The band gap of BiIO (P4/nmm) is calculated at several values of biaxial strain in the (001) plane with HSE06@PBE in GPAW, until it reaches 2.34 eV to within 0.01 eV. Before these calculations, the structures had been relaxed using PBE+D3(BJ). Runs can be carried out at -0.8, 0, +0.8 and +1.6 %, and nowhere in between.

The search begins at +1.6 %, which gives 2.19 eV. With the first result too low at an end of the range, only one side of the settings was left to try. Setting 0 % came next and yielded 2.34 eV. This lies within the tolerance, so the search ends here.